### Screening crystals of space group C2/m that contain selenium for a given formation energy

Among 13 crystals of space group C2/m that contain selenium, I searched for one whose formation energy equals -0.3530 eV/atom to within 0.0500 eV/atom, using PET-MAD-S 1.6+D3(BJ) calculations in UPET, one candidate at a time. Each candidate's volume per atom was already available from earlier calculations. I list them here.

```
candidate    volume per atom (Å³)
Sb2Te2Se                    30.82
Bi2TeSeS                    29.63
As2Se3                      24.29
Bi6Te3Se4S2                 30.11
HfSeS                       23.87
Bi2TeSe2                    30.70
W2Se3S                      20.10
Sn3Se2S4                    24.05
Mo2SeS3                     18.61
SnSeS                       24.63
Bi4Te3Se3                   31.76
PtSnSe2S2                   22.94
Hf3TiSe8                    24.22
```

In earlier results for crystals of space group C2/m that contain selenium, the ones whose volume per atom is larger mostly have a formation energy that is higher. This trend, which I apply only within crystals of space group C2/m that contain selenium, guided the choice. For the first candidate, SnSeS, the calculation gives -0.5113 eV/atom. To raise the result, I turned to Bi6Te3Se4S2, which has a larger volume per atom of 30.11 Å³. Its result is -0.3664 eV/atom. For Bi6Te3Se4S2, I obtain -0.3664 eV/atom, which satisfies the target after two runs.